From 11 crystals that contain tellurium, a crystal with an elastic constant C11 of 24 GPa, within 3 GPa, is to be found. Candidates are calculated singly with PET-OMat-S in UPET. Values of volume per atom already calculated for the candidates are collected in the following table.

\begin{tabular}{lrr}
\hline
candidate & structure & volume per atom (Å³) \\
\hline
Mg2BeCd2Te5 & R3m & 32.83 \\
Zn5Te4S & I4/mmm & 24.13 \\
Ba2HgTeO6 & Fm-3m & 15.77 \\
NaBiTe2 & P3m1 & 42.01 \\
MnTe2 & Fd-3m & 27.24 \\
Tl2Te5 & I4/m & 37.45 \\
MgZnTeSe & R3m & 28.43 \\
In6Te2SeS12 & I4/m & 27.66 \\
ZnCuTeS & R3m & 22.55 \\
LaCeSb2Te2 & P4mm & 30.59 \\
Zn2TeS & P-4m2 & 24.68 \\
\hline
\end{tabular}

Earlier results for crystals that contain tellurium show that those with a larger volume per atom mostly have a lower elastic constant C11. This is used to guide the choice of candidates.

The search starts with Zn5Te4S, for which 67 GPa is obtained. Since the value is too high, Mg2BeCd2Te5 is calculated next for its larger volume per atom of 32.83 Å³. The result is 54 GPa. The result is too high. Tl2Te5, whose volume per atom is larger at 37.45 Å³, follows and gives 29 GPa. Too high. A larger volume per atom is chosen next, that of NaBiTe2 (42.01 Å³), which yields 26 GPa. With four runs made in total, this crystal is identified as the one sought.